### Adjusting biaxial strain in the (0001) plane to reach a specified volume per atom in Y (hcp)

Target: a volume per atom of 33.45 Å³ (tolerance 0.09 Å³) for Y (hcp), to be reached by adjusting the biaxial strain in the (0001) plane. Method PBE, code Quantum ESPRESSO. Only the settings -1.2, 0, +1.2 and +2.4 % are available for runs.

A first calculation at 0 % yields 32.93 Å³. Because stretching a crystal usually gives it more volume, a value that is too low calls for a move toward +1.2 %. That run gives 33.51 Å³. That meets the target of 33.45 Å³. Search complete.